Candidates: 11 crystals that contain beryllium. The longitudinal speed of sound of each is calculated in turn with PBEsol in the unnamed code until one reaches 4.82 km/s within 0.08 km/s.

The mean atomic mass of each candidate is already known and is listed below.

```
candidate      structure  mean atomic mass (u)
BeCd2Se3            P3m1                  78.5
BeCdHgSe3           P3m1                  93.2
BeAg2GeS4            I-4                  53.2
Mg4BeSe5             I-4                  50.1
BeCu2GeTe2Se2         C2                  77.7
BeSO4                I-4                  17.5
Mg2BeCd2Te5          R3m                  92.0
Mg4BeCdTe6            Cm                  82.0
BeTeO4               I-4                  33.4
Be4Se3O            P-43m                  36.1
BeSeO4               I-4                  25.3
```

Earlier results for crystals that contain beryllium show that a higher mean atomic mass mostly goes with a lower longitudinal speed of sound. This guides the choice among crystals that contain beryllium. The search starts with Be4Se3O, which gives 6.56 km/s. To bring the value down, a crystal with a higher mean atomic mass is taken: Mg4BeCdTe6, at 82.0 u. Its result is 3.67 km/s. The result is below the target, so the next candidate has a lower mean atomic mass: Mg4BeSe5, at 50.1 u. It gives 4.75 km/s. This crystal is the one sought. The search is complete.